# Target mean nearest-neighbour distance for GaAlSb2 (R3m) through adjustment of the biaxial strain in the (0001) plane

Using PBEsol in VASP 6.6.1, we look for the biaxial strain in the (0001) plane at which the mean nearest-neighbour distance of GaAlSb2 (R3m) equals 2.663 Å to within 0.001 Å. Keep in mind that calculations can be run only at -1, 0, +1 and +2 %, so the answer has to be one of these settings.

The first run, at 0 %, gives 2.655 Å.

The result so far is too low, and stretching a crystal usually moves its atoms apart. On that basis the search continues with +1 %, which returns 2.663 Å. The result lies within the tolerance, which completes the search after two runs.